Which of the 14 crystals of three elements has an electronic permittivity of 4.028, within 0.200? To answer this, candidates were calculated one after another with PBEsol in Quantum ESPRESSO. The structures were not relaxed in this step but had already been optimised with PBE. Values of band gap for each candidate, taken from earlier calculations, are listed below.

```
candidate         structure  band gap (eV)
ZnBeO2                 P3m1          2.084
NaLi3F4               Pm-3m          7.464
LiNbO3                  R3m          2.777
ScGaN2                 P3m1          2.014
BaTiO3                 Amm2          2.344
ZrHfO4                I-4m2          4.008
ScAlN2                 P3m1          3.070
ScBN2                  P3m1          2.002
Mg3ZnO4               P-43m          2.569
ScInN2                 P3m1          1.337
TiSiO4                F-43m          4.042
Mg4HfN4               P-43m          2.240
Sc2GaN3               P-3m1          0.752
BaZrO3     cubic perovskite          3.082
```

The selection relied on a trend seen in earlier results for crystals of three elements, in which a larger band gap usually accompanies a lower electronic permittivity.

The first candidate, Mg3ZnO4, gave an electronic permittivity of 3.447.

The result lies below the target. The next candidate, ZnBeO2, has a smaller band gap (2.084 eV) and gave 3.921.

As the value lies within the tolerance, this is the crystal sought, found after two runs.